For BeSe (zinc blende), the isotropic strain is sought at which the shortest interatomic distance equals 2.20 Å within 0.01 Å. All runs use PBEsol in the unnamed plane-wave code. Of all possible settings, only -1.99, -0.91, 0, +0.61 and +5.35 % are covered by calculations.

Starting at 0 % yields 2.22 Å.

At this point the value is too high. From physics, stretching the lattice lengthens the bonds, so -0.91 % comes next, with a result of 2.20 Å.

Here the result is close enough to 2.20 Å to fall within the tolerance, which ends the search.